Among 16 crystals of space group I4/mmm, we look for one with an effective hole mass of 0.58 mₑ, within 0.07 mₑ. Each candidate is calculated in turn with PBEsol in Quantum ESPRESSO.

The candidates and their band gaps, as found in earlier calculations, are these:

| candidate | band gap (eV) |
|---|---|
| ScAlTl2F8 | 4.271 |
| Li2PdH4 | 1.116 |
| NaBrF | 0.825 |
| Cs5KTe2H2 | 1.855 |
| Mg3Sn2O5 | 1.008 |
| Sr3Al2O6 | 2.083 |
| Mg2CdPbF8 | 3.748 |
| Sr3Ga2O6 | 1.281 |
| Ba3Y2O6 | 2.615 |
| BaLi2Ta2O7 | 2.197 |
| Sr2Ca2As2O | 1.149 |
| Sc2SeO2 | 1.144 |
| Ta2PbBi2O9 | 1.911 |
| SrO2 | 2.794 |
| MgSc2O4 | 2.482 |
| Ag3BrCl2 | 0.435 |

The choice of candidate follows a pattern seen earlier for crystals of space group I4/mmm. Where the band gap is larger, the effective hole mass is mostly larger as well.

Starting with Sr2Ca2As2O, we obtain an effective hole mass of 0.39 mₑ. Since the value falls short of the target, Cs5KTe2H2 follows, with a larger band gap of 1.855 eV. It yields 0.54 mₑ. That settles the search: this crystal is the one wanted.